The exercise asked at which share of Sn replaced by Hf the maximum zone-centre vibration frequency of SnO2 (Pbcn) reached 775 cm⁻¹, within 2 cm⁻¹. Calculations with r2SCAN in the unnamed code were used to answer it. Calculations were limited to the settings 0, 25, 50 and 75 %.

We began at 0 % and obtained 744 cm⁻¹. With the first run at the end of the available range and its result too low, every remaining candidate lay on one side. We took 50 % next and obtained 766 cm⁻¹.

Treating the last two results as lying on a straight line gave an estimate of about 70 %, so the next run was made at 75 %, yielding 774 cm⁻¹. This fell within the tolerance, so the search was complete after three runs.